You wanted to know what pressure brings the band gap of ScAl2GaN4 (P-42m) to 5.499 eV, give or take 0.030 eV. I ran GLLB-SC calculations in GPAW 26.7.0 to find out. These calculations start from structures relaxed earlier with PBEsol. The calculations can only be run at 0, 5, 10 and 15 GPa.

A first calculation at 0 GPa came out at 4.950 eV. The first run used a setting at one end of the range, and its result was too low. That leaves only the settings on one side, so I tried 5 GPa next, which gave 5.149 eV. Drawing a straight line through the last two results gives about 13.8 GPa for the target. The closest setting I could use was 15 GPa, and there the result was 5.504 eV. That falls within the tolerance, so no further runs were needed.